This entry records the search for a crystal, among 10 lanthanum-doped crystals, with a substitution energy of −1.980 eV, within 0.060 eV. The substitution energy is calculated with PBEsol in VASP, one candidate at a time. The distance to the site's neighbours of each candidate is known from earlier calculations and is listed below.

| candidate | crystal structure | defect | mean distance to neighbours (Å) |
|---|---|---|---|
| Ba2CaWO6 | I4/m | La-doped, cell of 30 atoms | 2.900 |
| BaRh2 | cubic Laves | La-doped, cell of 24 atoms | 3.182 |
| YSb | zinc blende | La-doped, cell of 32 atoms | 3.112 |
| Mg3Zn5O8 | Pm | La-doped, cell of 32 atoms | 2.260 |
| Hf3TiO8 | I-42m | La-doped, cell of 24 atoms | 2.350 |
| YAuO2 | P6_3/mmc | La-doped, cell of 32 atoms | 2.384 |
| BaH2 | Pnma | La-doped, cell of 24 atoms | 2.481 |
| YCo4B | P6/mmm | La-doped, cell of 36 atoms | 3.109 |
| Y2PN | R-3m | La-doped, cell of 28 atoms | 2.706 |
| Sc2Si2O7 | Fd-3m | La-doped, cell of 44 atoms | 2.269 |

For lanthanum-doped crystals, previous results show a tendency for the substitution energy to be lower where the distance to the site's neighbours is larger. This is used to guide the search. For the first candidate, La-doped Y2PN, the calculation yields 0.752 eV. With the value too high, La-doped YSb is chosen next for its larger distance to the site's neighbours of 3.112 Å. The calculation returns −0.104 eV. Too high, so La-doped BaRh2 is tried next, with a larger distance to the site's neighbours of 3.182 Å. Its result is −1.964 eV. This lies within the tolerance around the target of −1.980 eV, so this crystal is the one sought. The search required three runs.